This section looks for the biaxial strain in the (0001) plane that gives MoP (WC type) a density of states near the Fermi level of 0.45 states/eV per atom, allowing a tolerance of 0.01 states/eV per atom. The calculations were carried out with PBEsol in VASP. For this part of the report, the only settings that could be modelled were -1.2, 0, +1.2 and +2.4 %.

A first run was made at 0 %, and the result is 0.38 states/eV per atom. As the value is too low and the right direction is not yet known, the next run was at +1.2 %. It gives 0.42 states/eV per atom. The last two runs, joined by a straight line, point to about +2.1 %. At +2.4 %, the closest setting to that, the value is 0.45 states/eV per atom. This is within the tolerance, so the search ended here.

A summary of each run, in the sequence in which they were made, is given in the table below.

```
strain (%)  DOS within 0.2 eV of the Fermi level (states/eV per atom)
0                                                                0.38
1.2                                                              0.42
2.4                                                              0.45
```